In this exercise, the share of Zr replaced by Ti is varied until the lattice parameter a of Zr2N2O (I4/mmm) lies within 0.01 Å of 3.81 Å. The lattice parameter a is calculated with r2SCAN+D3(BJ)-ATM in the unnamed plane-wave code. Runs can only be set up at the following settings: 0, 25, 50, 75 and 100 %.

Starting at 0 %, the result is 4.01 Å. Since the starting setting was an extreme one and its result came out too high, the search can only move in one direction. Trying 25 % gives 3.94 Å. Next, a linear estimate from the last two runs gives about 71 %, so the run is made at 75 %. It gives 3.82 Å. With this, the result is within the tolerance and we stop after three runs.